In this example we search 9 films that contain zirconium for a density of states near the Fermi level of 1.083 states/eV per atom, allowing 0.030 states/eV per atom, and we calculate the density of states near the Fermi level of one candidate at a time with PBEsol in GPAW.

The following table summarises the mean nearest-neighbour distance for all candidates, as obtained in earlier calculations.

```
candidate         crystal structure    film  mean nearest-neighbour distance (Å)
ZrTa2C3(10-10)                P-3m1   8.3 Å                                 2.09
Zr3Ru2WSi3(010)                Amm2   5.9 Å                                 2.54
ZrVC2(110)                   P4/mmm   4.4 Å                                 2.06
LiZr(100)                    P4/nmm   4.5 Å                                 2.95
Zr3Ru2MoSi3(010)               Amm2  17.7 Å                                 2.55
ZrCu2P2(0001)                 P-3m1  12.2 Å                                 2.32
ZrAgGe(001)                  I4/mmm  21.5 Å                                 2.73
Zr3Cd(111)               Cu3Au type   5.1 Å                                 2.98
Zr2SiGe(100)                 Pmn2_1   3.8 Å                                 2.60
```

Our choice is guided by earlier results for films that contain zirconium, in which a larger mean nearest-neighbour distance mostly went along with a higher density of states near the Fermi level.

Beginning with Zr3Ru2WSi3(010), we find a density of states near the Fermi level of 0.944 states/eV per atom.

Since the value is too low, the search turns to a larger mean nearest-neighbour distance, choosing Zr2SiGe(100) (2.60 Å). It gives 0.679 states/eV per atom.

Contrary to the rule of thumb, Zr2SiGe(100) took us further from the target, which shows that the mean nearest-neighbour distance does not decide everything. The search goes on. To raise the result, a candidate with a larger mean nearest-neighbour distance is selected: LiZr(100) (2.95 Å), giving 1.084 states/eV per atom.

That falls within the tolerance, so the search ends here with this crystal after three runs.